Task: set the pressure so that the mean nearest-neighbour distance of Fe2SeS (P-6m2) is 2.2803 Å, within 0.0010 Å. Method: LDA. Program: the unnamed code. Only the settings 0, 2, 4 and 6 GPa can be computed.

First run at 0 GPa. Result: 2.2870 Å. Result so far: too high. From physics, pressure usually brings the atoms closer together. The search therefore continues with 4 GPa, which gives 2.2727 Å.

Drawing a straight line through the last two results points to about 1.9 GPa. The next run is at 2 GPa, the nearest possible. It gives 2.2797 Å. This is close enough. The search stops.